### Finding the biaxial strain in the (0001) plane that gives AlCu (WC type) a set density

We want the biaxial strain in the (0001) plane at which the density of AlCu (WC type) reaches 5.46 g/cm³, within 0.01 g/cm³. SevenNet-l3i5 calculations in SevenNet answer this. The runs exist for 0, +0.8, +1.6 and +2.4 %, and for no other settings.

The search starts at 0 %, with a result of 5.58 g/cm³. Our current result is too high. Because stretching a crystal usually lowers its density, we choose +1.6 % next. That run gives 5.50 g/cm³. A straight line through the last two runs reaches the target at about +2.40 %. The nearest available setting is +2.4 %. It gives 5.46 g/cm³. This meets the target of 5.46 g/cm³. The search ends.